**Solution: choosing the share of Ta replaced by Nb that gives Ta2O5 (Cmmm) its wanted band gap**

Using r2SCAN in VASP, runs at several settings of share of Ta replaced by Nb are made until the band gap of Ta2O5 (Cmmm) lies within 0.03 eV of 2.36 eV. The crystal structures were relaxed beforehand with another method, PBEsol. The setting must be one of 0, 25, 50, 75 and 100 %, as no other runs are possible.

To begin, 0 % is tried, giving 2.63 eV. Result of the first run: too high, at an extreme setting. That leaves the settings on one side only. Next: 25 %, which gives 2.36 eV. The search therefore ends here, after two runs, with a result close enough to 2.36 eV.